Of 11 crystals that contain oxygen, which reaches a density of 6.908 g/cm³, within 0.100 g/cm³? Calculations with PET-MAD-S 1.6 in UPET answer this, one candidate at a time. Known mean atomic mass of the candidates:

| candidate | mean atomic mass (u) |
|---|---|
| Sr2TiNbO6 (P4/mmm) | 41 |
| La4TeS3O4 (Cm) | 70 |
| ZnAlGaO4 (R3m) | 32 |
| SiGeO4 (Cmmm) | 27 |
| Ta2MoO8 (Cmm2) | 53 |
| CaZnO2 (P-4m2) | 34 |
| LuBO3 (R-3c) | 47 |
| BNO2 (Pmm2) | 14 |
| Li2NbVO6 (R3) | 25 |
| NaLiVBiO6 (R3) | 39 |
| V2MoO8 (Cmm2) | 30 |

Among crystals that contain oxygen, those with a higher mean atomic mass have mostly had a higher density in earlier results, and the search uses this.

For SiGeO4, the first candidate, the density is 5.340 g/cm³.

The value falls short of the target, so the next candidate has a higher mean atomic mass. LuBO3, at 47 u, gives 6.887 g/cm³.

The result is within the tolerance. This crystal is the one sought, found after two runs.